This section looks for a change in volume per atom of −1.134 %, within 0.100 %, among 16 point defects in crystals that contain sulfur. We compute the change in volume per atom of each candidate separately, with PBE+D3(BJ) in the unnamed plane-wave code. The table below gives the distance to the site's neighbours of every candidate. These values come from earlier calculations.

```
candidate    crystal structure                                                                 defect  mean distance to neighbours (Å)
Mo4Te3Se2S3                 Cm                                                                12.5% P                           2.4451
TaS2                  P6_3/mmc                                                               2.78% Cl                           2.5706
TaSeS                     P3m1                                             As-doped, cell of 36 atoms                           2.5993
WS2                        R3m                                                               4.17% Sb                           2.7272
HfSnS4                   P-3m1                                             In-doped, cell of 24 atoms                           2.6094
NbMoSe2S2                P-6m2                                                                 25% Bi                           2.9895
ZrSeS                     C2/m                                              P-doped, cell of 36 atoms                           2.5472
SnS2                 CdI2 type   Br-doped, +1.6% biaxial strain in the (0001) plane, cell of 27 atoms                           2.8766
NbMo3S8                  P-6m2                                                                4.17% P                           2.4197
ZrHfS4                    P2/m      Cl-doped, +2% biaxial strain in the (100) plane, cell of 24 atoms                           2.7266
Sn2Se3S                   P3m1                                                               5.56% Bi                           2.8428
HfNbSnS6                  P3m1                                             Se-doped, cell of 36 atoms                           2.6408
TaNbTe2S2                P-6m2                                                               12.5% Br                           2.6463
MoS2                  P6_3/mmc  As-doped, +0.75% biaxial strain in the (0001) plane, cell of 24 atoms                           2.5260
Pd2Te2SeS                 P3m1                                              N-doped, cell of 36 atoms                           2.2159
W3MoS8                    Imm2                                             Re-doped, cell of 24 atoms                           2.3948
```

Earlier work on point defects in crystals that contain sulfur shows a trend. A larger distance to the site's neighbours mostly comes with a larger change in volume per atom. The next candidate is chosen with this in mind. We start with As-doped TaSeS. The calculated change in volume per atom is −1.371 %. The value falls short of the target. A larger distance to the site's neighbours is called for. TaNbTe2S2 with 12.5% Br has 2.6463 Å and gives 0.367 %. By a straight line through the last two results, the target needs a distance to the site's neighbours of about 2.6057 Å. We pick In-doped HfSnS4, whose distance to the site's neighbours of 2.6094 Å is closest. It gives −1.072 %. This meets the target of −1.134 %, so the search ends here.